**Selecting one of the crystals that contain ruthenium by density of states near the Fermi level**

The aim is to find which of 9 crystals that contain ruthenium has a density of states near the Fermi level of 1.01 states/eV per atom, to within 0.03 states/eV per atom. The density of states near the Fermi level is calculated for one candidate at a time with PBEsol in FLEUR. The crystal structures were relaxed beforehand with PBE, a different method from the one used for the values here. The mean atomic mass is already known for every candidate and is listed below.

| candidate | mean atomic mass (u) |
|---|---|
| RhRu (C2/m) | 101.99 |
| CoRu5Mo2 (Amm2) | 94.52 |
| Sr2TiRuO6 (I4/m) | 42.02 |
| Pt5RuSiGe2 (Pm) | 138.87 |
| CrRu6Mo (Pmm2) | 94.30 |
| ZrRu (CsCl type) | 96.15 |
| IrRu4 (I4/mmm) | 119.30 |
| NbRu2 (cubic Laves) | 98.35 |
| Al4CuRu (P4/mmm) | 45.42 |

In earlier work on crystals that contain ruthenium, those with a higher mean atomic mass were mostly found to have a higher density of states near the Fermi level. Candidates are picked with this in mind.

1. A first calculation, for RhRu, returns 1.17 states/eV per atom.
2. With the value above the target, a candidate with a lower mean atomic mass is needed, and CrRu6Mo (94.30 u) gives 1.01 states/eV per atom.

This is the crystal that was sought, and the search ends here.